**Locating a chosen electron affinity within films that contain oxygen**

To find which of 13 films that contain oxygen has an electron affinity of 3.20 eV within 0.20 eV, I calculated the candidates one by one with PBE in SIESTA. The table below gives the mean nearest-neighbour distance of every candidate, taken from earlier calculations.

```
candidate         crystal structure                    film  mean nearest-neighbour distance (Å)
Na2O(111)              antifluorite                  12.8 Å                               2.4341
ScInCdO4(11-20)                 R3m                   8.7 Å                               2.1065
In2Si2O7(110)                  C2/m                  15.7 Å                               1.7472
LiO2(001)                      Pnnm                   5.3 Å                               1.5582
BaWO4(001)                   I4_1/a                  12.9 Å                               1.9636
BaSr2PbO4(11-20)                  –  8 Å, Pb at the surface                               2.3654
Ta2O5(010)                     Cmmm                  19.4 Å                               1.9426
Cs2O(11-20)                       –  8 Å, Cs at the surface                               2.6454
Sr2SO(11-20)                   R-3m                   5.9 Å                               2.5975
GeO2(100)                  P4_12_12                  10.0 Å                               1.7944
Ta2ZnO6(001)                     C2                   5.8 Å                               1.8651
SiO2(0001)                   P3_221                  10.9 Å                               1.6178
HfTiO4(100)                       –   8 Å, O at the surface                               1.9114
```

Among films that contain oxygen, a larger mean nearest-neighbour distance has mostly gone with a smaller electron affinity in earlier results, and I chose candidates accordingly.

The first candidate is SiO2(0001), whose electron affinity comes out as 4.69 eV. Since the result exceeds the target, the next candidate has a larger mean nearest-neighbour distance. I took Ta2O5(010) (1.9426 Å) and obtained 4.44 eV. To bring the result down, I turned to ScInCdO4(11-20), which has a larger mean nearest-neighbour distance of 2.1065 Å. Its result is 3.94 eV. Linearly, the last two results suggest a mean nearest-neighbour distance of roughly 2.3491 Å. The nearest remaining candidate, BaSr2PbO4(11-20) (2.3654 Å), gives 0.96 eV. The closest value I obtained was 3.94 eV, for ScInCdO4(11-20). Taken together with the rule used to guide the search, the results so far place the mean nearest-neighbour distance of the wanted crystal between 2.1065 Å and 2.3654 Å. Because none of the remaining untried candidates lies in that window, the search ends here without a match.